We want the pressure at which GaB5P2N4 (Cm) has a density of 2.804 g/cm³, to within 0.010 g/cm³. The runs use PBE+D3(BJ) in VASP. The available settings are 0, 0.5, 1 and 2 GPa. There are no runs at any other setting.

Starting point: 0 GPa, which gives 2.701 g/cm³. Current value: too low. The physics says that pressure raises the density, so the next setting is 1 GPa, and it yields 2.825 g/cm³. The results at 0 GPa and 1 GPa bracket the target. We try 0.5 GPa, which lies between them: 2.768 g/cm³. The search ends without a match. The target of 2.804 g/cm³ falls between the results for 0.5 GPa and 1 GPa, which are neighbours, but both miss the tolerance. 1 GPa comes closest with 2.825 g/cm³. Interpolating linearly gives about 0.82 GPa for the target.